**Selecting one of the crystals of four elements by its longitudinal speed of sound**

This memo covers a search through 14 crystals of four elements for a longitudinal speed of sound of 7.5 km/s, with a tolerance of 0.1 km/s. I run rigid-ion Morse calculations in LAMMPS on one candidate at a time.

The table below lists the volume per atom of each candidate from earlier calculations.

| candidate | volume per atom (Å³) |
|---|---|
| Si2GeSnO8 (C2/m) | 9.44 |
| Ba4TiSnO8 (C2/m) | 15.83 |
| Ti2GeSnO8 (P-1) | 10.54 |
| Ti2SiGeO8 (C2/m) | 9.65 |
| Zr4Ti3SnO16 (Pmm2) | 11.92 |
| Zr2TiSiO8 (C2/m) | 11.05 |
| MgTiSnO5 (Cmc2_1) | 12.29 |
| Sr3ZrTi2O9 (P4/mmm) | 12.94 |
| CaZnSn2O6 (R3) | 12.27 |
| Ba4Zr3SnO12 (P4/mmm) | 14.61 |
| MgZnGe2O6 (Cm) | 10.94 |
| Zn4SiSnO8 (I-4) | 12.38 |
| Sr2ZrTiO6 (P4/m) | 13.15 |
| BaTiFe2O6 (R3) | 11.87 |

Earlier results for crystals of four elements show that those with a larger volume per atom mostly have a lower longitudinal speed of sound. This relation guides the choice among the candidates.

For Zn4SiSnO8, the first candidate, I get 5.7 km/s. That is too low, so the next candidate should have a smaller volume per atom. I chose Ti2GeSnO8, whose volume per atom is 10.54 Å³. It gives 8.7 km/s. A straight line through the last two results puts the target at a volume per atom of about 11.28 Å³. Of the remaining candidates, Zr2TiSiO8 comes nearest (11.05 Å³), and it gives 9.4 km/s. This is against the rule of thumb: Zr2TiSiO8 lies further from the target than before. Other factors besides volume per atom play a part, so I keep searching. Since the result is above the target, I picked a crystal with a larger volume per atom: MgTiSnO5, at 12.29 Å³. It gives 7.5 km/s. This crystal meets the criterion, so I stopped after four runs.